### Setting the strain along [100] under uniaxial stress to get the target volume per atom for Si2GeSnO8 (Cmm2)

The question was what strain along [100] under uniaxial stress brings the volume per atom of Si2GeSnO8 (Cmm2) to 9.62 Å³, give or take 0.01 Å³. I searched for the answer with MACE-MPA-0+D3(BJ) in MACE 0.3.16. I can't choose the setting freely. The runs can be done at 0, +1.2, +2.4 and +3.6 % and at no other values.

Starting at 0 %, I got a value of 9.36 Å³. The value so far was too low. Since stretching a crystal usually gives it more volume, I knew which side to go to, and the next run at +2.4 % gave 9.53 Å³. From a linear estimate based on the last two results, the target should lie near +3.7 %. I ran the closest available setting, +3.6 %, and got 9.62 Å³. That does it: +3.6 %, with a value of 9.62 Å³, found in three runs.